This entry identifies which of 10 crystals that contain cadmium has a maximum zone-centre phonon frequency without LO shift of 350.75 cm⁻¹, within 20.00 cm⁻¹. It calculates the maximum zone-centre phonon frequency without LO shift for one candidate at a time with PBEsol in VASP. The table below gives the known mean atomic mass for all candidates.

| candidate | mean atomic mass (u) |
|---|---|
| La2CdSiO6 (R-3) | 51.43 |
| Cd2HgF6 (P-3m1) | 59.93 |
| InCd2CuSe4 (I-42m) | 89.88 |
| RbCdBr3 (P6_3/mmc) | 87.52 |
| CdPbTeSe (R3m) | 131.55 |
| MgAl4CdO8 (F-43m) | 26.62 |
| CaZn2Cd3S6 (P3m1) | 58.37 |
| BaCdPt (P-6m2) | 148.27 |
| LiCdBi (P4/nmm) | 109.44 |
| Cs3CdCl5 (I4/mcm) | 76.49 |

For crystals that contain cadmium, earlier results link a higher mean atomic mass to a lower maximum zone-centre phonon frequency without LO shift in most cases. The choice of the next candidate follows this trend.

1. Starting with Cs3CdCl5, the search obtains 272.85 cm⁻¹.
2. The value is too low, so Cd2HgF6, with a lower mean atomic mass of 59.93 u, comes next and gives 348.35 cm⁻¹.

This crystal meets the target of 350.75 cm⁻¹, so no further candidate follows.